## A target elastic constant C11 among crystals that contain magnesium

The question is which of 11 crystals that contain magnesium has an elastic constant C11 of 156.1 GPa, within 9.0 GPa. I calculated the elastic constant C11 with MACE-MPA-0 in MACE, one candidate at a time.

These are the formation energy values from earlier calculations, one per candidate:

```
candidate            formation energy (eV/atom)
Mg3ZnSi2O8 (R-3m)                       -2.6917
Mg3Zn4O7 (R3m)                          -2.0736
MgSc (CsCl type)                        -0.0360
MgZnSe2 (R3m)                           -0.9800
Mg3Cu8Pd (P-4m2)                        -0.1675
LuMg2 (cubic Laves)                     -0.0312
MgZn2CdO4 (R3m)                         -1.7244
MgHgPb2As4 (I-4)                         0.0266
MgZn5O6 (R3)                            -1.7732
MgSnP (P4/nmm)                          -0.2568
Mg2Zn2GeSn3O12 (R3)                     -1.9525
```

Looking at earlier results for crystals that contain magnesium, those with a higher formation energy tend to have a lower elastic constant C11. I used that to pick candidates.

First up: LuMg2, with an elastic constant C11 of 69.0 GPa. The value falls short, so the search moves to a lower formation energy. MgZn2CdO4, with -1.7244 eV/atom, comes out at 161.7 GPa. It's within the tolerance, so this is the one. Total: two runs.